## Which of the sheets that contain zirconium has the wanted ionisation energy

The question was which of these 10 sheets that contain zirconium has an ionisation energy of 6.594 eV, give or take 0.040 eV. I ran the candidates one by one with PBE+D3(BJ) in the unnamed plane-wave code. Here is the band gap of each candidate from earlier calculations.

| candidate | form | band gap (eV) |
|---|---|---|
| ZrHfSn2S8 | 2 layers | 1.233 |
| ZrHfS4 | single layer | 1.100 |
| ZrHf2TiS8 | 3 layers | 0.557 |
| ZrHf2Te2S4 | single layer | 0.422 |
| ZrTiSnSe6 | single layer | 0.208 |
| ZrSeS | 2 layers | 0.394 |
| ZrHf2Se6 | 2 layers | 0.351 |
| Zr2HfSe6 | 3 layers | 0.256 |
| ZrSe3 | single layer | 0.291 |
| Zr3HfS8 | 2 layers | 1.013 |

For sheets that contain zirconium, earlier results show a clear trend. A larger band gap usually means a higher ionisation energy. So I picked candidates with that in mind. The first candidate was ZrSe3. Its ionisation energy came out at 5.204 eV. That is too low, so I picked a crystal with a larger band gap: ZrHfSn2S8, at 1.233 eV. It gave 6.575 eV. That matches 6.594 eV within the tolerance. This is the one. It took two runs.